Which of 8 sheets that contain indium has an ionisation energy of 5.908 eV, within 0.040 eV? The ionisation energy is calculated for one candidate at a time with r2SCAN+rVV10 in the unnamed plane-wave code.

For each candidate, the band gap has already been calculated. These values are as follows.

```
candidate                    form  band gap (eV)
InSe         parallel, Se over In            1.5
GaIn5Te6             single layer            1.9
Cr2InFeI4O4          single layer            0.3
In2Se3                   2 layers            1.2
Li3Ga2InS6           single layer            2.9
ScInTe3              single layer            0.8
InTe                     3 layers            1.1
In2SeS               single layer            2.2
```

Earlier results for sheets that contain indium show that those with a larger band gap mostly also have a higher ionisation energy. This relation guides the choice of the next candidate.

1. The first result, for In2SeS, is 6.443 eV.
2. Since the value exceeds the target, the next candidate has a smaller band gap. This is InSe (1.5 eV), which yields 5.924 eV.

Since the value is sufficiently close to the target of 5.908 eV, this is the crystal that was being looked for. The search required two runs.